## Which of the crystals of space group Pmm2 meets a band gap target

Question: which of 12 crystals of space group Pmm2 has a band gap of 3.21 eV, within 0.10 eV? The band gap is calculated for one candidate at a time with G0W0@PBE in VASP 6.6.1. The structures used here were first relaxed with PBE.

The table gives the known mean atomic mass of each candidate.

\begin{tabular}{lr}
\hline
candidate & mean atomic mass (u) \\
\hline
BNO2 & 14 \\
AlInSbP & 74 \\
Al4SbAs2P & 51 \\
Ba2ZrTiO6 & 51 \\
Ga6AsP5 & 54 \\
SiGe & 50 \\
TaNb3N4 & 64 \\
Al4As3P & 45 \\
BaPbAsBr & 125 \\
KScHf2O6 & 54 \\
AlGaAsP & 51 \\
AlGaSbAs & 73 \\
\hline
\end{tabular}

Guide for the search: in crystals of space group Pmm2, earlier results pair a higher mean atomic mass mostly with a smaller band gap.

Starting with TaNb3N4, the band gap comes out as 0.68 eV.

Being below the target, this result points to a crystal with a lower mean atomic mass. BNO2, whose mean atomic mass is 14 u, gives 3.18 eV.

This crystal is the one sought. Search complete.